Dependence of the density of BaCdAsF (P4/nmm) on strain along [001] under uniaxial stress

At which strain along [001] under uniaxial stress does the density of BaCdAsF (P4/nmm) come to 5.928 g/cm³, within 0.004 g/cm³? We answer this with rev-vdW-DF2 calculations in CP2K. Calculations are available only at 0, +1, +2 and +3 %.

At 0 %, the first calculation yields 5.958 g/cm³.

It is known that stretching a crystal usually lowers its density. As the result was too high, the search moved to +2 % and obtained 5.901 g/cm³.

The linear estimate from the last two runs places the target near +1.1 %. We run at +1 %, the closest available setting, and obtain 5.930 g/cm³.

With this, the search for 5.928 g/cm³ is complete after three runs.

The runs described above are listed below in the order in which they were made.

```
strain (%)  density (g/cm³)
0                     5.958
2                     5.901
1                     5.930
```